The target is a surface energy of 2.45 J/m² ± 0.07 J/m². Among 9 films that contain molybdenum, candidates are calculated one by one using PBE (Quantum ESPRESSO). For each candidate, the mean nearest-neighbour distance is available from earlier calculations and is given in the table below.

| candidate | crystal structure | film | mean nearest-neighbour distance (Å) |
|---|---|---|---|
| RbRuMoAs2(100) | I-4m2 | 7.8 Å | 2.71 |
| TiMoN2(11-20) | P-6m2 | 8.6 Å | 2.08 |
| CaMoO4(001) | I4_1/a | 11.6 Å | 1.89 |
| FeMo2(001) | Fmmm | 19.3 Å | 2.60 |
| MoB4(110) | Immm | 5.1 Å | 1.81 |
| NbMo(100) | Cmmm | 12.9 Å | 2.72 |
| TiMo2(010) | Fmmm | 4.6 Å | 2.56 |
| RuMoN2(11-20) | P6_3/mmc | 4.3 Å | 2.04 |
| RuMo(11-20) | WC type | 6.9 Å | 2.60 |

Candidates are ordered using a trend found earlier for films that contain molybdenum, in which a larger mean nearest-neighbour distance mostly goes with a higher surface energy. For FeMo2(001), the first candidate, the calculated surface energy is 2.94 J/m². The next candidate, TiMo2(010), has a smaller mean nearest-neighbour distance of 2.56 Å, chosen because the last result was too high. Its result is 2.44 J/m². This is the crystal that was sought, and the search ends.